**Selection from crystals that contain aluminium for a given effective electron mass**

Which of 15 crystals that contain aluminium has an effective electron mass of 0.193 mₑ, within 0.010 mₑ? Effective electron mass is calculated one candidate at a time with PBEsol in GPAW 26.7.0.

Band gap for each candidate, from earlier calculations:

```
candidate	band gap (eV)
Al4In2AsP5 (P3m1)	1.297
SrLiAl3P4 (P-43m)	1.353
AlGaInAs3 (Imm2)	0.476
Al2Se3 (R3)	1.091
Al2GaIn2As5 (Cm)	0.564
AlGeP (P3m1)	0.616
MgAlIn3CdO8 (R3m)	1.614
AlGaCu2Te4 (Pc)	0.532
NaAlCd2Te4 (I-42m)	1.171
Al2Te3 (R3)	0.680
MgAl2Se2S2 (I4_1md)	1.726
Al3InO6 (R3)	3.698
ScAlGa2O6 (Cm)	3.021
LaAl2BiO6 (P-3m1)	2.089
Al6Sb3As2P (Pmm2)	0.396
```

Among crystals that contain aluminium, a larger band gap has mostly gone with a larger effective electron mass in earlier results. The choice follows this.

Al2Se3 first: 0.175 mₑ.

The value lies below the target, and a candidate with a larger band gap is taken: NaAlCd2Te4 (1.171 eV), which gives 0.122 mₑ.

With NaAlCd2Te4 the result moved away from the target. So band gap is not all that counts, and the search continues. Because the last result was too low, MgAl2Se2S2, with a larger band gap of 1.726 eV, was calculated next and gave 0.367 mₑ.

By a straight line through the last two points, the target lies near 1.332 eV in band gap. SrLiAl3P4 (1.353 eV) is nearest and gives 0.188 mₑ.

It is within tolerance, so this is the crystal sought.